# Crystals that contain gallium: search by Fermi velocity

The task is to find, among 13 crystals that contain gallium, one with a Fermi velocity within 0.30 ×10⁵ m/s of 2.56 ×10⁵ m/s. Each candidate requires a separate TPSS calculation in VASP.

Known mean nearest-neighbour distance of the candidates (earlier calculations):

\begin{tabular}{lr}
\hline
candidate & mean nearest-neighbour distance (Å) \\
\hline
LiGaInPt (F-43m) & 2.7607 \\
LiGaAuPt (F-43m) & 2.7078 \\
GaFe3 (Fm-3m) & 2.4674 \\
LiGaAgPt (F-43m) & 2.6986 \\
SrGa2 (P6/mmm) & 2.8183 \\
GaP (NiAs type) & 2.5778 \\
MnGaPd2 (Heusler) & 2.6591 \\
MnGaPt2 (Heusler) & 2.6742 \\
AlGaCo2 (Heusler) & 2.4581 \\
MnGaNi2 (Heusler) & 2.4849 \\
MgGaAgPt (F-43m) & 2.7637 \\
GaP (rock salt) & 2.5668 \\
AlGaRu2 (Heusler) & 2.5963 \\
\hline
\end{tabular}

Rule from earlier results, limited to crystals that contain gallium: a larger mean nearest-neighbour distance mostly goes with a higher Fermi velocity. This rule guides the choice. Calculation begins with LiGaAgPt, which gives 9.96 ×10⁵ m/s. Too high. Next: GaFe3, with a smaller mean nearest-neighbour distance (2.4674 Å). Result: 2.64 ×10⁵ m/s. This is the crystal sought. The search is complete after two runs.